The task is to find which of 15 crystals that contain indium has a bulk modulus of 69.0 GPa, give or take 2.0 GPa. Each candidate is calculated in turn with PBE+D3, using SIESTA 5.4.2. Here is the volume per atom for each candidate, as found in earlier calculations.

\begin{tabular}{lr}
\hline
candidate & volume per atom (Å³) \\
\hline
GaInS2 (R3m) & 24.37 \\
In5AsP4 (I-4) & 26.82 \\
AlGaIn2Sb4 (Cm) & 32.75 \\
InAgI4 (P2/m) & 36.19 \\
GaInSe2 (R3m) & 27.73 \\
AlIn2Sb3 (I-4m2) & 33.83 \\
LiInTe2 (I-42d) & 32.89 \\
AlGa2InO6 (R3) & 10.38 \\
Al2GaIn2Sb5 (R3m) & 32.31 \\
InAs (zinc blende) & 29.44 \\
InP (zinc blende) & 26.22 \\
AlInAs2 (P-4m2) & 26.18 \\
In4As3P (P-43m) & 28.43 \\
GaInP2 (P-4m2) & 23.52 \\
InAgTeS (I2\_12\_12\_1) & 28.62 \\
\hline
\end{tabular}

Previous results for crystals that contain indium point to a pattern. Those with a larger volume per atom tend to have a lower bulk modulus, and this pattern steers the search.

Starting with InAgTeS, we find a bulk modulus of 49.1 GPa.

This is too low, so the next candidate should have a smaller volume per atom: AlInAs2, with 26.18 Å³. It gives 62.4 GPa.

Following a straight line through the latest pair of results gives a volume per atom of about 24.97 Å³. At 24.37 Å³, GaInS2 is the closest candidate left, and it gives 31.2 GPa.

Against expectation, the result for GaInS2 is further from the target than before. The volume per atom is only part of the story, and the search proceeds. Since the value falls short, the search moves to GaInP2, whose volume per atom of 23.52 Å³ is smaller. It gives 69.0 GPa.

The target of 69.0 GPa has now been reached closely enough, and this crystal ends the search after four runs.